For ZrPt3Si2Ge2 (Pm) we seek the biaxial strain in the (001) plane that brings its density to 10.583 g/cm³, allowing a tolerance of 0.010 g/cm³. The calculations are run with PBE in VASP. Only the settings -2, -1, 0, +1 and +2 % can be computed. Intermediate values are not available.

The first run, at 0 %, gives 10.512 g/cm³. Our value is too low at this stage. Since stretching a crystal usually lowers its density, the next setting to try is -1 %, and it gives 10.585 g/cm³. We are within the tolerance, so the search is complete.